The lattice parameter a of Na2WO4 (spinel) is to be brought to 8.933 Å, within 0.030 Å, by choosing the pressure. Each run is a PBE calculation in VASP. Calculations can only be run at the following settings: 0, 5, 10 and 20 GPa.

Run 1 at 0 GPa: 9.250 Å.

The current result is too high. Given that pressure usually shortens the lattice parameters, 10 GPa is the sensible next choice, and it yields 8.842 Å.

With the target between the values at 0 GPa and 10 GPa, we take 5 GPa and find 9.010 Å.

So no available setting reaches 8.933 Å within the tolerance: 5 GPa and 10 GPa are neighbours whose results lie on either side of it. We settle on 5 GPa, the closer of the two, with 9.010 Å. By linear interpolation the target corresponds to about 7.3 GPa.